Which pressure gives Si4Sn3C (Pm) the wanted lattice parameter a?

The aim is a lattice parameter a of 5.6388 Å for Si4Sn3C (Pm), within 0.0030 Å, by changing the pressure. Each setting was calculated with PBEsol, using VASP. Since the calculations can only be done at 0, 0.5, 1 and 2 GPa, the question really comes down to which of these settings gets closest.

A first run at 0 GPa gives 5.6505 Å.

The current result is too high, and pressure usually shortens the lattice parameters. Putting those two together, the next setting to try was 0.5 GPa. It gave 5.6368 Å.

Since this is within the tolerance, the search is finished, with two runs in total.